Selecting the pressure for a given lattice parameter a in GaAs (zinc blende)

The question considered here is which pressure brings the lattice parameter a of GaAs (zinc blende) to 5.52 Å, to within 0.01 Å. It is answered by calculations in VASP with r2SCAN+rVV10. Runs were possible at 0, 2, 4 and 6 GPa only, and the discussion below is confined to these settings.

A first run is made at 0 GPa, yielding 5.65 Å.

At 2 GPa, the calculation gives 5.60 Å. This setting was selected because the preceding value was too high and because pressure usually shortens the lattice parameters.

From the last two runs, a linear estimate gives about 5.2 GPa. Of the available settings, 6 GPa lies closest, and it yields 5.52 Å.

With this result, the target of 5.52 Å is met within the tolerance, and the search concludes after three runs.

The table that follows records each run in turn, from the first to the last.

\begin{tabular}{lr}
\hline
pressure (GPa) & a (Å) \\
\hline
0 & 5.65 \\
2 & 5.60 \\
6 & 5.52 \\
\hline
\end{tabular}